At what thickness of a film with (001) faces does the surface energy of HfPtSi (Pnma) reach 2.351 J/m², within 0.009 J/m²? Calculations with PBE in CP2K 2026.2 answer this. The available settings are 3.8, 7.6, 11.3 and 15.1 Å. No others can be computed.

The first run, at 11.3 Å, gives 2.391 J/m². That is too high. One run does not show which way to go, so we try 7.6 Å. This gives 2.347 J/m². That is within the tolerance, so no further run is needed. Total: two runs.